The question is which strain along [0001] under uniaxial stress brings the mean nearest-neighbour distance of Mg2Zn2CdO5 (R3m) to 1.9902 Å, within 0.0010 Å. Calculations with PET-OMAD-S in UPET 0.3.1 answer it. The set of possible settings is limited to -3, -1.5, 0, +1.5 and +3 %.

The search starts at −3 %. The result is 1.9703 Å. So far the result is too low. Since stretching a crystal usually moves its atoms apart, the next setting is 0 %. It gave 1.9833 Å. The linear estimate from the last two runs is about +1.6 %. The closest setting on offer is +1.5 %. The result is 1.9902 Å. The value falls inside the tolerance. The search took three runs in all.